The target is a Debye temperature of 862.9 K, within 10.0 K. There are 13 crystals of two elements to choose from. Candidates are calculated one by one, using PET-OMat-S in UPET.

We start from known values. Earlier calculations give the mean nearest-neighbour distance of all candidates, listed here.

| candidate | mean nearest-neighbour distance (Å) |
|---|---|
| FeAs4 (C2/c) | 2.3460 |
| PdAs2 (C2/c) | 2.4632 |
| V3Cu2 (I4/mmm) | 2.5368 |
| NbMo2 (cubic Laves) | 2.7886 |
| SnSe (rock salt) | 3.0283 |
| BaGa2 (P6/mmm) | 2.9282 |
| KH (rock salt) | 2.8510 |
| CrW7 (C2/m) | 2.7192 |
| HfRu (CsCl type) | 2.8079 |
| NbRh3 (Cu3Au type) | 2.7567 |
| In2Te5 (I4/m) | 2.8928 |
| Ge3C5 (P-43m) | 1.7794 |
| CaGa2 (cubic Laves) | 2.9880 |

The choice is guided by earlier results. In crystals of two elements, the mean nearest-neighbour distance and the Debye temperature mostly move in opposite directions. A larger mean nearest-neighbour distance points to a lower Debye temperature.

The first calculation is for NbRh3. It gives a Debye temperature of 468.4 K. This lies below the target. A smaller mean nearest-neighbour distance should help. Ge3C5 is taken next, with a mean nearest-neighbour distance of 1.7794 Å. The result is 865.2 K. This is the crystal we were looking for.